Our target is a lattice parameter a of 3.2790 Å for ZrTaN2 (P3m1), with a tolerance of 0.0020 Å. The setting we vary is the pressure, and each run uses optB88-vdW in CP2K. Calculations are available only at the following settings: 0, 1.5, 3, 4.5 and 6 GPa.

The first run, at 0 GPa, gives 3.3148 Å. So far the result is too high, and pressure usually shortens the lattice parameters. The search therefore moves to 1.5 GPa, on the side that corrects this, and obtains 3.3022 Å.

From a straight line through the last two points, the target should lie near 4.3 GPa. The nearest setting we can use is 4.5 GPa, and it gives 3.2788 Å. With that, the target is reached within the tolerance and the workflow stops.